Starting from 12 crystals that contain platinum, candidates were calculated one by one with PBEsol in GPAW to find one with a maximum zone-centre phonon frequency without LO shift of 185.48 cm⁻¹, within 9.00 cm⁻¹.

Known values of mean atomic mass for the candidates are listed below.

| candidate | structure | mean atomic mass (u) |
|---|---|---|
| PtSn | NiAs type | 157 |
| Li3Pt | Fm-3m | 54 |
| NiPtRu2 | P-6m2 | 114 |
| K2PtBr4 | P4/mmm | 85 |
| PtSb | NiAs type | 158 |
| In4Pt | Im-3m | 131 |
| Cu5Pt3 | R-3m | 113 |
| ScPt3 | Cu3Au type | 158 |
| Cs2Pt3Se2S2 | Fmm2 | 119 |
| Li2CdPt | F-43m | 80 |
| SrPt2O6 | P-31m | 64 |
| LiInPtSn | F-43m | 109 |

In earlier results for crystals that contain platinum, those with a higher mean atomic mass mostly had a lower maximum zone-centre phonon frequency without LO shift, and this trend guided the search.

The search began with SrPt2O6, whose maximum zone-centre phonon frequency without LO shift came out as 630.76 cm⁻¹. This was too high, so a crystal with a higher mean atomic mass came next: PtSb, with a mean atomic mass of 158 u. It gave 187.90 cm⁻¹. This was the crystal that had been looked for, and the search ended after two runs.